For Cd6TeSe2S3 (P4/mmm), which pressure brings the density to 6.48 g/cm³, within 0.03 g/cm³? Each trial is a PBE+D3(BJ) calculation in CP2K. The available settings are 0, 2, 4, 6 and 8 GPa. There are no runs at any other setting.

Starting point: 2 GPa, which gives 6.66 g/cm³. We know that pressure raises the density. With the current value too high, that points to 0 GPa, and the run there gives 6.48 g/cm³. That is within the tolerance, so the search stops here.